The question is which biaxial strain in the (0001) plane gives GeO2 (P3_121) a volume per atom of 13.7 Å³, to within 0.1 Å³. I answered it with HSE06 calculations in the unnamed plane-wave code. Runs are only available at -3, -1.5, 0, +1.5 and +3 %.

Starting at 0 %: 14.1 Å³. So far the result is too high. Because stretching a crystal usually gives it more volume, the setting moves to -1.5 %, which gives 13.7 Å³. Close enough to 13.7 Å³, so that ends the search after two runs.